### Reaching a wanted band gap in GeO2 (P6_222): a scan of the pressure

At which pressure does the band gap of GeO2 (P6_222) come to 3.09 eV, within 0.02 eV? This is answered with calculations using PBE in CP2K. At settings other than 0, 3, 6 and 9 GPa, no runs could be done.

The search begins at 6 GPa, and the result there is 3.24 eV.

The value is too high. Since a single run does not show the direction, a second run follows at 0 GPa, giving 2.86 eV.

The last two runs give a linear estimate of about 3.6 GPa. The nearest setting to this is 3 GPa, where the result is 3.09 eV.

The result lies close enough to 3.09 eV to count as a match, and the search stopped here.

The complete set of runs, in the order in which they were made, is shown in the table below.

```
pressure (GPa)  band gap (eV)
6                        3.24
0                        2.86
3                        3.09
```